### Looking through crystals that contain hafnium for the right density

I went looking among 12 crystals that contain hafnium for one with a density of 13.775 g/cm³ (tolerance 0.300 g/cm³), running SevenNet 0.13.0 with SevenNet-0 on one candidate after another.

The table below gives the mean atomic mass of each candidate, known before the search.

| candidate | structure | mean atomic mass (u) |
|---|---|---|
| BaHfSO2 | P4/mmm | 76 |
| HfTaNbN3 | Imm2 | 82 |
| HfTaC | R3m | 124 |
| ZrHfSi2O8 | P-4m2 | 38 |
| Sr3Hf2SnO9 | P-3m1 | 59 |
| HfCrW | Imma | 138 |
| Hf2Si3Ge | C2 | 86 |
| Hf2VRu3Si3 | Amm2 | 88 |
| HfNiGe2 | Pmn2_1 | 96 |
| HfTiSi2 | Pmc2_1 | 71 |
| ZrHfPb2O6 | P4/mmm | 78 |
| HfVSi4 | Amm2 | 57 |

I chose with one rule in mind: for crystals that contain hafnium, earlier results show the mean atomic mass and the density mostly rise together, so a higher mean atomic mass points to a higher density.

For HfTiSi2, my first calculation, I got 7.238 g/cm³. As the last result was too low, the search moved to a higher mean atomic mass and took HfCrW (138 u), giving 13.644 g/cm³. So this one fits, and I did not need to look further.